Dependence of the minimum direct gap of Mo2Te3S (single layer) on the biaxial strain in its plane

Calculations with r2SCAN, performed in VASP, are used to find the biaxial strain in its plane at which Mo2Te3S (single layer) has a minimum direct gap of 0.89 eV, allowing a deviation of 0.04 eV. Calculations are available only at the settings 0, +1.2, +2.4 and +4.8 %.

The first run, at 0 %, gives 1.20 eV.

First run: extreme setting, value too high. Only the settings on one side remain, so +2.4 % comes next. Result: 1.00 eV.

From the last two runs, a linear estimate puts the target at roughly +3.7 %. At +4.8 %, the nearest setting available, the result is 0.81 eV.

No setting satisfies the tolerance in this case. The results for +2.4 % and +4.8 %, which are neighbours among the available settings, bracket the target of 0.89 eV without either coming close enough. The best of them is +4.8 %, with 0.81 eV. On a straight line between the two results, the target corresponds to about +3.8 %.